The question here is at which biaxial strain in the (0001) plane the mean nearest-neighbour distance of Al2O3 (R-3c) reaches 1.821 Å, to within 0.001 Å. We answer it with rigid-ion Morse calculations in LAMMPS 22 Jul 2025. Any answer must be taken from the settings that can actually be run, which are -0.5, 0, +0.5 and +1 %.

The search begins with a run at +1 %, giving 1.825 Å.
As stretching a crystal usually moves its atoms apart, and the result so far is too high, 0 % is tried next. It yields 1.816 Å.
A straight line through the last two runs reaches the target at about +0.56 %. The nearest available setting is +0.5 %, which gives 1.821 Å.
That is within the tolerance, and the search is complete.